For Ge (P4_32_12), we search for the strain along [110] under uniaxial stress that brings the mean nearest-neighbour distance to 2.518 Å, accepting any result within 0.001 Å. All runs use PBE in GPAW 26.7.0. Runs are available at -1.2, 0, +1.2 and +2.4 % and at no other settings.

Starting at +2.4 %, we get a result of 2.531 Å. The value obtained so far is too high. Since stretching a crystal usually moves its atoms apart, the next run uses 0 %, which gives 2.523 Å.

Drawing a straight line through the last two points puts the target near -1.5 %. We run the closest available setting, -1.2 %, and obtain 2.518 Å. This is within the tolerance, so the search is complete.

The table below lists every run described above, in the order in which it was made.

```
strain (%)  mean nearest-neighbour distance (Å)
2.4                                       2.531
0                                         2.523
-1.2                                      2.518
```